Here is how I looked for the thickness of a hydrogen-capped film with (110) faces that brings the electron affinity of SiC (zinc blende) to 3.50 eV, within 0.03 eV. All runs used PBEsol in VASP. Keep in mind that the calculations can only be done at 6.2, 9.2, 12.3 and 15.4 Å.

First I tried 9.2 Å and got 3.19 eV. Since the value was too low and a single run gives no direction, I tried 12.3 Å next and got 3.38 eV.

Since the last step moved toward the target without reaching it, I continued to 15.4 Å and got 3.50 eV. That was close enough, so the search ended after three runs.